The in-plane stress of NaRhO2 (R-3m) depends on the biaxial strain in the (0001) plane. We look for the biaxial strain in the (0001) plane at which it equals 6.3 GPa, within 0.9 GPa. All runs use PBEsol in VASP. The allowed settings are -3, -1.5, +1.5 and +3 %, and no others.

At +1.5 %, the calculation gives 4.5 GPa.

Physics helps here: more stretching needs more tensile stress. The current value is too low. So we move to +3 %. Its result is 8.9 GPa.

The settings +1.5 % and +3 % are neighbours. The target 6.3 GPa lies between their results. Neither result is within the tolerance, however. The closer of the two is +1.5 %, with 4.5 GPa. A straight line between the two results reaches the target at about +2.1 %.